## Locating a target Debye temperature within a set of crystals that contain selenium

To find a crystal among 10 crystals that contain selenium with a Debye temperature of 397.2 K (within 3.0 K), candidates were calculated one after another at the PBEsol level using the unnamed code. For each candidate, the table below gives the mean nearest-neighbour distance obtained in earlier calculations.

```
candidate	structure	mean nearest-neighbour distance (Å)
AlAgSiTeSe3	P1	2.396
Cu2GeSe3	Cm	2.365
Li2ZnSiSe2S2	C2	2.263
ZnAlSbSe	R3m	2.506
BeSeO4	I-4	1.632
Mg2Cd2Se3S	Cm	2.531
ZrHfSe4	P2_1/m	2.678
Ca3MgSe4	Imm2	2.770
Pb6Te4SeS	Cmmm	3.068
Pb3SeS2	P-3m1	2.971
```

Earlier results for crystals that contain selenium show that those with a larger mean nearest-neighbour distance mostly have a lower Debye temperature. This guides the choice among the candidates.

For the first candidate, ZrHfSe4, the calculation gives 252.7 K. As the result is too low, BeSeO4 was taken next because of its smaller mean nearest-neighbour distance, 1.632 Å, and it gives 397.6 K. Since this lies within the tolerance, this crystal is the one that was looked for, and two runs were needed in all.